## A target effective electron mass among crystals that contain zinc

Among 9 crystals that contain zinc, a crystal with an effective electron mass of 0.211 mₑ within 0.005 mₑ is sought. The effective electron mass is calculated for one candidate at a time, with PBEsol in the unnamed plane-wave code. The table below lists the band gap of each candidate, taken from earlier calculations.

| candidate | structure | band gap (eV) |
|---|---|---|
| Mg2ZnCdO4 | C2/m | 0.7 |
| Zn5Te3S2 | R3m | 0.3 |
| ZnCdSi2O6 | R3 | 3.0 |
| ZnCdGe2O6 | R3 | 2.0 |
| Mg2ZnCdO4 | P3m1 | 0.9 |
| Zn2AlCuS4 | I-42m | 1.7 |
| MgZn3Cd2O6 | Cm | 0.5 |
| CdZnS2 | P3m1 | 1.2 |
| Mg2Zn2CdSe5 | Imm2 | 1.4 |

Earlier results for crystals that contain zinc show that those with a larger band gap mostly have a larger effective electron mass. For crystals that contain zinc, this is used to guide the choice.

For Mg2Zn2CdSe5, the first candidate, an effective electron mass of 0.125 mₑ is obtained. With the result too low, ZnCdGe2O6 is calculated next, as its band gap of 2.0 eV is larger. The value obtained is 0.209 mₑ. This crystal is therefore the one sought, and the search ends after two runs.